Finding the right share of Ti replaced by Ta for a chosen density of states near the Fermi level in Ti2ZnSi (Pmmm)

At which share of Ti replaced by Ta does the density of states near the Fermi level of Ti2ZnSi (Pmmm) reach 0.558 states/eV per atom, within 0.020 states/eV per atom? Calculations with PBEsol in VASP 6.6.1 can answer this. Runs were possible at a fixed set of settings only. These were 0, 25, 50, 75 and 100 %.

The first run is at 75 %. It gives 0.457 states/eV per atom.

That is too low. One run does not show which way to go, so we try 100 %. It gives 0.442 states/eV per atom.

That step went the wrong way. So we try 50 %, on the other side. It gives 0.557 states/eV per atom.

The target is reached, and the search ends after three runs.